**Biaxial strain in the (010) plane and the density of BaSrSi4 (P2/m): locating a target value**

The task is to find the biaxial strain in the (010) plane at which BaSrSi4 (P2/m) has a density of 4.052 g/cm³. A deviation of 0.007 g/cm³ is allowed. Each run is a calculation with LDA, done in SIESTA. The runs can be done at -0.75, 0, +0.75 and +1.5 %. No other settings are possible.

At 0 %, the first calculation gives 4.008 g/cm³.

The value so far is too low. We know that stretching a crystal usually lowers its density. So the next setting is -0.75 %, on the side this points to. It gives 4.052 g/cm³. This is within the tolerance, so the search ends.